This search determines the isotropic strain that brings the pressure of AlAs (zinc blende) to -2.9 GPa (tolerance 0.6 GPa). Each run is a PBEsol calculation in the unnamed plane-wave code. Runs are available only at -5.69, -3.88, -2.97, +1.4 and +2.38 %.

A first calculation at -5.69 % yields 18.3 GPa. The result so far is too high. Since compressing the lattice raises the pressure, the next run uses -3.88 %, which gives 11.0 GPa. A linear estimate from the last two runs puts the target near -0.43 %. The closest setting available is +1.4 %, and it yields -2.8 GPa. The result matches the target of -2.9 GPa within the tolerance, so the search stops after three runs.

The complete set of runs, in the order they were made, appears in the table below.

| strain (%) | pressure (GPa) |
|---|---|
| -5.69 | 18.3 |
| -3.88 | 11.0 |
| 1.4 | -2.8 |